This search looks for the biaxial strain in the (001) plane that brings the mean nearest-neighbour distance of Ga2In2Te3Se (Fmm2) to 2.7562 Å within 0.0020 Å. All runs use PBE in GPAW 26.7.0. Runs are possible only at the following settings: -1.2, 0, +1.2 and +2.4 %.

Starting at 0 %, the calculation gives 2.7701 Å. Our value at this stage is too high, and stretching a crystal usually moves its atoms apart. The next setting is therefore -1.2 %, with a result of 2.7571 Å. That is close enough to 2.7562 Å, and the search stops after two runs.